Screening crystals of space group Cm by effective hole mass

Among 14 crystals of space group Cm, the one with an effective hole mass of 0.545 mₑ, within 0.030 mₑ, is sought. The effective hole mass is calculated for one candidate at a time, with r2SCAN in GPAW. Earlier work provides minimum direct gap for each candidate, as listed in the following table.

| candidate | minimum direct gap (eV) |
|---|---|
| Al2GaBAs4 | 0.5 |
| Si5SnC6 | 2.9 |
| Y2Sc3AlN6 | 0.9 |
| Ge2Sn2Te3Se | 0.6 |
| Mg4Te3S | 2.5 |
| Ge4SnTe5 | 0.6 |
| Si13Ge | 1.0 |
| ZnCd3S4 | 1.7 |
| Ta2O5 | 3.7 |
| AlInSe3 | 1.4 |
| Ga5InAs3P3 | 1.1 |
| AlGaInP3 | 2.1 |
| Zn2BeHg3S6 | 1.0 |
| In5AsP4 | 0.8 |

Among crystals of space group Cm, a larger minimum direct gap has mostly been found together with a larger effective hole mass. The choice of candidates is guided by this.

The search begins with ZnCd3S4. It gives 0.426 mₑ. Too low a value is found. Next comes AlGaInP3, whose minimum direct gap is larger, at 2.1 eV. The result is 0.289 mₑ. The result for AlGaInP3 does not follow the rule of thumb. It is further from the target. More than the minimum direct gap must matter. The search continues. To bring the result up, a candidate with a larger minimum direct gap is needed. The next calculation is for Si5SnC6, with a minimum direct gap of 2.9 eV, and gives 0.732 mₑ. The target is placed at a minimum direct gap of about 2.6 eV by a straight line. The nearest candidate left is Mg4Te3S, with 2.5 eV. It gives 0.565 mₑ. The crystal sought has therefore been found.